Finding a crystal with the wanted maximum zone-centre phonon frequency without LO shift among crystals of space group P6/mmm

This page follows a search among 12 crystals of space group P6/mmm for a maximum zone-centre phonon frequency without LO shift of 449 cm⁻¹, within 20 cm⁻¹. Each candidate gets its own PET-OMat-S calculation in UPET. Earlier calculations give the bulk modulus for every candidate, as the following table shows.

```
candidate     bulk modulus (GPa)
La2Al3Ga3Pd4                 101
Zr                            96
ZrB2                         226
LuW6Sn6                      152
ThZn2                         72
LiRu3Si2                     155
LaCu3Sn2                      75
YPt4B                        182
FeNiSn2                       97
YMn2Al3                       99
CaHfNi10                     157
BaGa2                         33
```

Earlier results for crystals of space group P6/mmm suggest a rule of thumb. If the bulk modulus is higher, the maximum zone-centre phonon frequency without LO shift is mostly higher as well, and this steers the search. We start with ThZn2, which gives 183 cm⁻¹. Since the value is too low, we try LuW6Sn6, which has a higher bulk modulus (152 GPa). It gives 224 cm⁻¹. Too low, so we pick ZrB2, with a higher bulk modulus of 226 GPa, and get 748 cm⁻¹. From the last two points, a straight line gave about 184 GPa for the bulk modulus at the target. YPt4B, with 182 GPa, was nearest among those left and gave 627 cm⁻¹. This is too high, so we move to a crystal with a lower bulk modulus: LiRu3Si2, with 155 GPa. It gives 437 cm⁻¹. The search therefore ends with this crystal as the one we are looking for.